Which of the sheets that contain vanadium meets an energy above the bulk target

One candidate at a time, the energy above the bulk is calculated with PBE+D3(BJ) in the unnamed code until one of 12 sheets that contain vanadium gives 0.654 J/m² within 0.010 J/m². Mean nearest-neighbour distance of each candidate, from earlier calculations:

| candidate | form | mean nearest-neighbour distance (Å) |
|---|---|---|
| VBiP2Br2 | single layer | 2.49 |
| VSnSeS3 | single layer | 2.42 |
| VSe2 | single layer | 2.48 |
| TaVS5 | single layer | 2.23 |
| VSnS4 | 3 layers | 2.40 |
| VWS4 | 3 layers | 2.36 |
| VClO | single layer | 2.08 |
| VBrO | 2 layers | 2.13 |
| TiVSnS6 | 2 layers | 2.40 |
| VS2 | 4 layers | 2.33 |
| NbVSnS6 | 2 layers | 2.43 |
| TiVTe4 | 2 layers | 2.71 |

The choice of candidate relies on earlier results for sheets that contain vanadium, in which a larger mean nearest-neighbour distance mostly came with a higher energy above the bulk.

Starting with VSnSeS3, the energy above the bulk comes out as 0.406 J/m². Being below the target, this result points to a crystal with a larger mean nearest-neighbour distance. TiVTe4, whose mean nearest-neighbour distance is 2.71 Å, gives 0.664 J/m². The target was 0.654 J/m², and this crystal meets it. Search stopped after two runs.